# The electron affinity of single layers: a targeted search

This page records a search among 12 single layers for an electron affinity of 2.631 eV (tolerance 0.100 eV). Each candidate was calculated individually with vdW-DF-cx as implemented in SIESTA. Earlier calculations provide the band gap for every candidate, as given in the following table.

| candidate | band gap (eV) |
|---|---|
| GeSe | 1.2 |
| GaTe | 1.6 |
| GeSnSb4Te8 | 0.6 |
| GeSnSe4 | 0.3 |
| GaN | 2.3 |
| ZrMo2O8 | 3.1 |
| Bi2TeSe2 | 1.2 |
| MoTe2 | 1.1 |
| ZrTi2S6 | 0.3 |
| CaI2 | 3.8 |
| CaH2O2 | 4.1 |
| AlN | 3.1 |

For single layers, earlier results indicate that the electron affinity is mostly smaller where the band gap is larger. The choice of candidates follows this tendency.

A first calculation on GeSnSe4 yields 5.661 eV. To lower the result, a candidate with a larger band gap is needed. ZrMo2O8, at 3.1 eV, gives 5.615 eV. As the result exceeds the target, the search moves to a larger band gap. The next candidate, CaH2O2 (4.1 eV), yields 0.895 eV. The last two results define a straight line. It reaches the target at a band gap of about 3.7 eV. Among those left, CaI2 is closest, at 3.8 eV, and gives 2.628 eV. This is the crystal that was looked for, and the search concludes after four runs.